## GaAlP2 (R3m): lattice parameter a against pressure

The workflow varies the pressure for GaAlP2 (R3m). It stops when the calculated lattice parameter a is within 0.01 Å of 3.81 Å. All runs use PET-OMat-S in UPET. Calculations are restricted to the settings 0, 1.5, 3 and 6 GPa.

A first calculation is made at 0 GPa. It returns 3.89 Å. The current value is too high. It is known that pressure usually shortens the lattice parameters. The search therefore moves to 3 GPa, which gives 3.85 Å.

The linear estimate through the two latest points is 6.0 GPa. Rounded to an available setting, this is 6 GPa. The calculation there gives 3.81 Å. This meets the tolerance. The workflow ends the search.